## Finding a crystal with a chosen volume per atom among crystals of space group P-3m1

Among 12 crystals of space group P-3m1, we look for one whose volume per atom comes to 12.890 Å³, allowing 0.500 Å³ either way. We calculate the volume per atom with SevenNet-0+D3(BJ) in SevenNet 0.13.0, one crystal at a time. The following table gives the mean atomic mass of each candidate. These values are known before the search begins.

| candidate | mean atomic mass (u) |
|---|---|
| LaYAl2O6 | 38 |
| Mo2TeSe3 | 93 |
| Mg2H2O3 | 14 |
| ZrHf2S6 | 71 |
| Ca2HN | 24 |
| Ga2InBiO6 | 56 |
| AlInCu2O4 | 42 |
| ZrHf2O6 | 60 |
| Hf2SnO6 | 64 |
| ZrHf2Se6 | 102 |
| LuGa2InO6 | 53 |
| MgZn2O3 | 34 |

Earlier results for crystals of space group P-3m1 show that those with a higher mean atomic mass mostly have a larger volume per atom as well. We can use this to guide our choice among the candidates.

Our first choice is Mg2H2O3, and the calculation gives 8.576 Å³. Since the value is too low, a crystal with a higher mean atomic mass is chosen next. This is MgZn2O3, with 34 u, and it gives 9.742 Å³. If we draw a straight line through the last two results, it reaches the target at a mean atomic mass of roughly 88 u. The closest remaining candidate is Mo2TeSe3 (93 u), which gives 21.185 Å³. Joining the last two results with a straight line points to a mean atomic mass near 50 u. We choose LuGa2InO6, whose mean atomic mass of 53 u is closest, and get 11.845 Å³. The last two results define a straight line, and that line meets the target at a mean atomic mass of about 57 u. Of the remaining candidates, Ga2InBiO6, with 56 u, is the best match. It gives 12.622 Å³. This falls within the tolerance, so the search is complete after five runs, and this crystal is our answer.